**Crystals that contain antimony: locating a target effective electron mass**

Among 9 crystals that contain antimony, which has an effective electron mass of 0.130 mₑ, within 0.010 mₑ? We calculate the effective electron mass for one candidate after another with SCAN in VASP. Structural relaxation was carried out separately, with r2SCAN, prior to these calculations.

The band gap of each candidate is known from earlier calculations and is listed below.

| candidate | structure | band gap (eV) |
|---|---|---|
| GaSbO4 | C2/m | 2.00 |
| Al2Ga5InSb2P6 | Fmm2 | 0.87 |
| Al2In4SbAs5 | Cm | 0.40 |
| Al3Sb2As | Cm | 1.08 |
| AlIn3SbP3 | Pmm2 | 0.56 |
| Al5GaSbAs3P2 | Cm | 1.16 |
| SiSbAsO7 | P6_3 | 2.90 |
| Sb2O5 | P2_1/c | 0.89 |
| YSbO4 | I4_1/amd | 2.99 |

The choice is guided by a trend seen in earlier results for crystals that contain antimony: a larger band gap mostly comes with a larger effective electron mass.

We begin with SiSbAsO7 and obtain 0.494 mₑ. The result exceeds the target. We therefore choose AlIn3SbP3, whose band gap is smaller (0.56 eV), and obtain 0.075 mₑ. A linear estimate based on the last two runs points to a band gap of about 0.87 eV. Al2Ga5InSb2P6, at 0.87 eV, is the nearest remaining choice and gives 0.132 mₑ. The result meets the target of 0.130 mₑ, so this is the crystal that was looked for.